The aim is to find the biaxial strain in the (0001) plane that brings the volume per atom of SiC (P3m1) to 10.227 Å³, within 0.020 Å³. This is done by a sequence of calculations with HSE06 in the unnamed code. The settings open to calculation are restricted to -0.5, 0, +0.5 and +1 %.

The search is begun at 0 %, where 10.280 Å³ is obtained.

The value obtained so far is too high. Since stretching a crystal usually gives it more volume, the next run is made at -0.5 %, which gives 10.188 Å³.

Between -0.5 % and 0 %, which are adjacent among the available settings, the result passes through the target of 10.227 Å³. Neither setting, however, gives a value within the tolerance. The nearest value, 10.188 Å³, is found at -0.5 %, and a straight line between the two results meets the target at about -0.29 %.